To locate the pressure at which Ni2Pd7Sn2Sb (P-3m1) attains a volume per atom of 14.320 Å³ within 0.040 Å³, we performed PBEsol calculations in VASP 6.6.1 at several settings. Runs are available at 0, 4, 8 and 12 GPa and at no other setting.

A first calculation at 0 GPa gives a value of 15.156 Å³.

As the current result is too high and pressure lowers the volume per atom, the search continues on the side this indicates, with 8 GPa. That run gives 14.555 Å³.

The linear estimate from the last two runs places the target at roughly 11.1 GPa, so the next run is made at 12 GPa, the nearest setting available. It gives 14.302 Å³.

Since this falls inside the tolerance, the search ends, after three runs in total.